**Pressure and the volume per atom of Cu3Ru5 (Im-3m)**

At which pressure does the volume per atom of Cu3Ru5 (Im-3m) reach 12.79 Å³, within 0.02 Å³? Calculations with PBEsol in VASP 6.6.1 answer this. Only the settings 0, 2, 4, 6 and 8 GPa are available for runs.

We start at 8 GPa. The result is 12.53 Å³. The current result is too low. Because pressure lowers the volume per atom, the search turned to 4 GPa, which gave 12.70 Å³. The last two runs define a straight line. It meets the target near 1.9 GPa. The nearest setting we can use is 2 GPa, which gives 12.80 Å³. This meets the target of 12.79 Å³ within the tolerance. The search ends after three runs.